Determination of the thickness of a hydrogen-capped film with (001) faces that sets the band gap of Ge (diamond)

The aim is to find the thickness of a hydrogen-capped film with (001) faces at which Ge (diamond) has a band gap of 0.380 eV, within 0.080 eV. The band gap is calculated with PBE in Quantum ESPRESSO. The available settings are restricted to 4.3, 8.6, 13 and 17.3 Å.

Run 1 is made at 4.3 Å. Result: 2.020 eV. Because the starting setting lies at the edge of the range and its result is too high, the remaining settings all lie on one side. Of these, 8.6 Å is run next and yields 1.031 eV. The value approached the target but did not reach it. The next setting, 13 Å, lies further on and gives 0.613 eV. The previous step went the right way but fell short. At 17.3 Å, further along, the result is 0.351 eV. The result matches 0.380 eV within the tolerance. The search ends here.